**Search among crystals of space group Amm2 that contain phosphorus for a given band gap**

Which of 9 crystals of space group Amm2 that contain phosphorus has a band gap of 0.47 eV, within 0.07 eV? Runs with r2SCAN in VASP test one candidate at a time. The crystal structures were relaxed beforehand with PBEsol, a different method. Each candidate's mean atomic mass is already available:

| candidate | mean atomic mass (u) |
|---|---|
| Ag5PS4Cl2 | 64.1 |
| Al2Ga2Sb3P | 73.7 |
| CdGeP2 | 61.7 |
| Au4SiPbP4 | 114.7 |
| Li4SiPCN3 | 14.1 |
| Al2Ga2AsP3 | 45.2 |
| Cd2Ag2AsPO8 | 48.2 |
| In4As3P | 89.4 |
| Al4Sb3P | 63.0 |

Among crystals of space group Amm2 that contain phosphorus, a higher mean atomic mass mostly goes with a smaller band gap, according to earlier results. We use this to choose the next candidate.

1. Ag5PS4Cl2 is calculated first. The band gap is 1.91 eV.
2. The last result is too high, so the search moves to a higher mean atomic mass. Au4SiPbP4 (114.7 u) gives 0.00 eV.
3. The last result is too low, so the search moves to a lower mean atomic mass. In4As3P (89.4 u) gives 0.33 eV.
4. A straight line through the last two results puts the target at a mean atomic mass of about 78.7 u. Closest among those left is Al2Ga2Sb3P (73.7 u), which gives 0.50 eV.

This is the crystal we were looking for. No further candidate is needed.